The question is which pressure brings the band gap of Si2GeSnO8 (Immm) to 2.88 eV, within 0.03 eV. It is answered with PBEsol in VASP. The data set covers 0, 3, 6, 9 and 12 GPa and no other settings.

The search begins at 6 GPa, with a result of 2.74 eV. The result is below the target. A second run at 0 GPa shows the direction. It gives 2.45 eV. A linear estimate places the target at about 8.9 GPa. So the next run is at 9 GPa, which gives 2.88 eV. The target is met within the tolerance. The search ends after three runs.